### Crystals of space group Pmmm selected by their density

One by one, 12 crystals of space group Pmmm are calculated with PBEsol in GPAW, with the goal of finding a density of 5.645 g/cm³ within 0.300 g/cm³.

The following table gives the mean atomic mass, already available for all candidates.

| candidate | mean atomic mass (u) |
|---|---|
| Zr2HfTaSi4 | 82 |
| ZrTiSi2 | 49 |
| ZrMo7Si8 | 62 |
| KNaTaNbO6 | 43 |
| HfTeHF | 82 |
| TaCoNiIr | 123 |
| InCuAgPt | 120 |
| ZrCo7Si8 | 46 |
| NbCoNiIr | 101 |
| Hf2TaNbSi4 | 93 |
| Ti2TaNbB8 | 38 |
| Ti2CN | 30 |

The choice of candidates is guided by earlier results for crystals of space group Pmmm, in which a higher mean atomic mass usually came with a higher density.

1. A first calculation on Hf2TaNbSi4 yields 9.500 g/cm³.
2. As the value is too high, the next candidate should have a lower mean atomic mass. For ZrMo7Si8, with 62 u, the calculation gives 7.071 g/cm³.
3. A linear estimate from the last two results suggests a mean atomic mass near 44 u. The closest remaining candidate is KNaTaNbO6, with 43 u, which yields 5.755 g/cm³.

That crystal meets the target within the tolerance, so the search concludes here, having taken three runs.